Which of 11 films that contain oxygen has an electron affinity of 5.402 eV, within 0.100 eV? The electron affinity is calculated with PBE in VASP 6.6.1, one candidate at a time. From earlier calculations, the band gap of every candidate is already known.

```
candidate       crystal structure                    film  band gap (eV)
Si5Se2O8(0001)                  –  9 Å, Se at the surface            2.4
SiO2(100)                  Pna2_1                  10.3 Å            2.2
Si5S2O8(001)                    –   9 Å, S at the surface            2.9
MgTa2O6(100)             P4_2/mnm                   9.5 Å            3.2
Mg2ZnO3(010)                 C2/m                   4.5 Å            0.9
RbScO2(11-20)            P6_3/mmc                   6.6 Å            2.3
TiWO5(100)                 Pmn2_1                   9.5 Å            1.2
Al2O3(11-20)                  R-3                   4.8 Å            3.4
Zn2CdO3(010)                 Imm2                  15.3 Å            0.6
GeO2(100)                  rutile                   8.9 Å            1.9
NaNbO3(10-11)                 R-3                  17.9 Å            3.8
```

Among films that contain oxygen, a larger band gap mostly goes with a smaller electron affinity, according to earlier results. The choice of candidate follows this. Calculated first, SiO2(100) gives an electron affinity of 4.732 eV. That is too low, so a crystal with a smaller band gap comes next: TiWO5(100), with 1.2 eV. It gives 5.365 eV. It is therefore the crystal that was sought, and no further candidates need checking.